Runs with PBEsol in VASP are used to find the biaxial strain in the (100) plane at which VAgSeO5 (Pbcm) reaches a band gap of 0.323 eV. A deviation of up to 0.007 eV is accepted. The runs are limited to -1.5, -0.75, 0, +0.75 and +1.5 %.

The search begins with a run at 0 %, which gives 0.392 eV. This lies above the target. A second run at -1.5 % should show which way to go. It yields 0.465 eV. A straight line through the last two runs reaches the target at about +1.42 %. The nearest available setting is +1.5 %. It gives 0.326 eV. This is within the tolerance of the target, 0.323 eV. The search ends here, after three runs.